**Screening crystals of three elements by minimum direct gap**

This part looks for a crystal among 10 crystals of three elements whose minimum direct gap is 1.338 eV, with a tolerance of 0.100 eV. Candidates are calculated one after the other with r2SCAN+D3(BJ), using VASP.

The mean nearest-neighbour distance of each candidate is already known from earlier calculations and is listed in the table below.

\begin{tabular}{lrr}
\hline
candidate & structure & mean nearest-neighbour distance (Å) \\
\hline
AsSI & Pnma & 2.484 \\
GeSnO3 & C2/m & 1.926 \\
In2TeSe & Pmn2\_1 & 2.701 \\
SbAsO4 & P2\_1/m & 1.745 \\
Sc2Te2S & Cm & 2.710 \\
Hg2SO4 & P2/c & 1.688 \\
Ag2IBr & P6\_3mc & 2.778 \\
Ga8Se7S & Pm & 2.425 \\
ZrTi2S6 & P-3m1 & 2.469 \\
Sn2SeS3 & P2\_1/m & 2.580 \\
\hline
\end{tabular}

For crystals of three elements, previous calculations suggest that a larger mean nearest-neighbour distance usually goes together with a smaller value of the minimum direct gap. The search made use of this trend. For the first candidate, In2TeSe, the calculated minimum direct gap is 0.727 eV. The value is too low. The next choice is therefore AsSI, which has a smaller mean nearest-neighbour distance of 2.484 Å, and its result is 1.851 eV. A linear estimate points to a mean nearest-neighbour distance of about 2.583 Å. Among the remaining crystals, Sn2SeS3 is closest (2.580 Å). For it, 1.274 eV is found. Since this lies within the tolerance, this crystal is the one being searched for.